Finding the biaxial strain in the (001) plane that gives GaRu (CsCl type) a target mean nearest-neighbour distance

This search asks at which biaxial strain in the (001) plane the mean nearest-neighbour distance of GaRu (CsCl type) reaches 2.584 Å, within 0.001 Å. PBEsol calculations in VASP 6.6.1 answer it. A run is possible at -1.5, -0.75, 0, +0.75 and +1.5 %, and at no setting in between or beyond.

A first run at +1.5 % returns 2.603 Å. The value so far is too high. Since stretching a crystal usually moves its atoms apart, the search moves to +0.75 %, which gives 2.596 Å. The last two runs, joined by a straight line, point to about -0.54 %. The closest available setting, -0.75 %, gives 2.584 Å. With this result inside the tolerance, the search is complete.

The table below gives each run in the sequence in which it took place.

\begin{tabular}{lr}
\hline
strain (\%) & mean nearest-neighbour distance (Å) \\
\hline
1.5 & 2.603 \\
0.75 & 2.596 \\
-0.75 & 2.584 \\
\hline
\end{tabular}